We determine, with PBEsol calculations in VASP 6.6.1, the biaxial strain in the (0001) plane that brings the volume per atom of Si13Ge (R3m) to 21.01 Å³ within 0.06 Å³. Calculations are available only at 0, +1.2, +2.4 and +3.6 %.

We start at 0 %, which gives 20.23 Å³. It is known that stretching a crystal usually gives it more volume. With the value so far too low, the search moves to +1.2 %, which yields 20.61 Å³. A straight line through the two latest runs meets the target at roughly +2.5 %. The next run is therefore at +2.4 %, the nearest available setting, giving 21.00 Å³. This meets the target: +2.4 %, with 21.00 Å³.

All runs from this section are summarized below in chronological order.

| strain (%) | volume per atom (Å³) |
|---|---|
| 0 | 20.23 |
| 1.2 | 20.61 |
| 2.4 | 21.00 |